Among 13 crystals with the Heusler structure, I looked for one with an elastic constant C44 of 25.4 GPa, within 3.0 GPa, calculating one at a time with PET-OMat-S in UPET.

I have listed the mean nearest-neighbour distance for every candidate below, as known from earlier calculations.

\begin{tabular}{lr}
\hline
candidate & mean nearest-neighbour distance (Å) \\
\hline
LiIn2Rh & 2.83 \\
Sr2LuIn & 3.59 \\
MnNi2Sb & 2.62 \\
TiMn2Mo & 2.58 \\
Ni2CuAg & 2.55 \\
TiMnCo2 & 2.53 \\
TaFeRu2 & 2.67 \\
Al2AuPd & 2.72 \\
Li2AgBi & 2.92 \\
VNi2Sn & 2.62 \\
CuAgPt2 & 2.71 \\
MnNi2Si & 2.46 \\
AgPd2Ge & 2.75 \\
\hline
\end{tabular}

To choose, I relied on what earlier results show for crystals with the Heusler structure: where the mean nearest-neighbour distance is larger, the elastic constant C44 is mostly lower. MnNi2Sb came first and gave 67.6 GPa. That is too high, so the next candidate needed a larger mean nearest-neighbour distance: Li2AgBi, with 2.92 Å. It gave 27.3 GPa. That puts it within the tolerance, so I stopped the search with this crystal.